The density of crystals of space group Cmce: finding a match to a target

Among 15 crystals of space group Cmce, one with a density of 11.24 g/cm³, within 0.40 g/cm³, is sought. Candidates are calculated one at a time with r2SCAN in VASP 6.6.1. For all candidates the mean atomic mass is known beforehand:

\begin{tabular}{lr}
\hline
candidate & mean atomic mass (u) \\
\hline
Bi & 209.0 \\
In & 114.8 \\
Se & 79.0 \\
Si & 28.1 \\
Pb & 207.2 \\
Ru & 101.1 \\
H & 1.0 \\
Se2C & 56.7 \\
Sr & 87.6 \\
K & 39.1 \\
Ga & 69.7 \\
Zn & 65.4 \\
Cr & 52.0 \\
Ge & 72.6 \\
Ba & 137.3 \\
\hline
\end{tabular}

For crystals of space group Cmce, earlier results link a higher mean atomic mass to a higher density in most cases, which guides the choice of candidate.

For Ba, the first candidate, the density is 3.33 g/cm³. Too low. Moving to a higher mean atomic mass, the next candidate is Bi (209.0 u), which yields 11.05 g/cm³. This is the crystal that was looked for, and the search ends.